The task is to pick out, from 13 crystals that contain tin, one with a shear modulus of 35 GPa within 4 GPa. The candidates are calculated singly with r2SCAN in the unnamed plane-wave code. From previous calculations we know the mean nearest-neighbour distance for every candidate. Here they are:

| candidate | structure | mean nearest-neighbour distance (Å) |
|---|---|---|
| Ba3Hf2SnO9 | P4/mmm | 2.25 |
| Ge3Sn5 | P-43m | 2.69 |
| CsRbSnCl6 | F-43m | 2.72 |
| Ba2TiSnO6 | Amm2 | 2.13 |
| BaSrTiSnO6 | F-43m | 2.15 |
| Si6Ge5Sn | P31m | 2.40 |
| GeSnPb4 | P3m1 | 2.85 |
| GeSn2Te3Se | Cm | 2.85 |
| ZnCdSnO4 | Pmma | 2.03 |
| Zr4Ni3PdSn4 | P-43m | 2.66 |
| BaSnO2 | P4mm | 2.31 |
| ZnSnO3 | R3c | 2.00 |
| SnSe | P4_2/mmc | 2.81 |

For crystals that contain tin, past results suggest that a lower shear modulus usually comes with a larger mean nearest-neighbour distance. We pick candidates with that in mind. Our first calculation, for Si6Ge5Sn, gives 58 GPa. The value is too high, so we went for Zr4Ni3PdSn4, which has a larger mean nearest-neighbour distance of 2.66 Å. It gives 75 GPa. Contrary to the rule of thumb, Zr4Ni3PdSn4 took us further from the target. Clearly the mean nearest-neighbour distance doesn't decide everything, and the search goes on. To bring the value down to the target, we chose a crystal with a larger mean nearest-neighbour distance, namely GeSnPb4 at 2.85 Å. The result is 15 GPa. Drawing a straight line through the two latest results, the target should sit at a mean nearest-neighbour distance of roughly 2.79 Å. Among those left, SnSe is nearest at 2.81 Å. Its result is 7 GPa. With SnSe, the value went the wrong way. So the mean nearest-neighbour distance is only part of the picture, and we continue. To bring the value up to the target, we chose a crystal with a smaller mean nearest-neighbour distance, namely Ge3Sn5 at 2.69 Å. The result is 32 GPa. This crystal meets the target of 35 GPa, which completes the search.